A survey of crystals of space group R-3 for a chosen elastic constant C33

The task is to find, among 13 crystals of space group R-3, a crystal with an elastic constant C33 of 267.1 GPa, give or take 9.0 GPa. Calculations with SevenNet-0, carried out in SevenNet, are made for one candidate after another. Earlier calculations give the volume per atom of each candidate, and these values are listed in the table below.

| candidate | volume per atom (Å³) |
|---|---|
| LaNbSn2O6 | 15.9 |
| MgCoO3 | 9.7 |
| CuSbC2O6 | 11.2 |
| MgSiO3 | 9.1 |
| LaTaSn2O6 | 15.9 |
| CuBiC2O6 | 11.6 |
| CuAsC2O6 | 10.4 |
| ScAgGe2O6 | 14.2 |
| WMo6 | 16.0 |
| Li2TaPO6 | 9.1 |
| Sc2O3 | 12.6 |
| La2HfPbO6 | 16.5 |
| MgGeO3 | 10.1 |

Since earlier results for crystals of space group R-3 show that a larger volume per atom mostly goes with a lower elastic constant C33, the volume per atom of each candidate serves as a guide in choosing which one to try. For the first candidate, LaNbSn2O6, the elastic constant C33 is found to be 89.7 GPa. That result is too low, so a crystal with a smaller volume per atom comes next: CuAsC2O6, whose volume per atom is 10.4 Å³. It gives 100.2 GPa. Being below the target, the result points toward a smaller volume per atom, so we calculate MgSiO3 (9.1 Å³) and find 305.0 GPa. Being above the target, the result points toward a larger volume per atom, so we calculate MgGeO3 (10.1 Å³) and find 271.8 GPa. This crystal is therefore the one the search was looking for.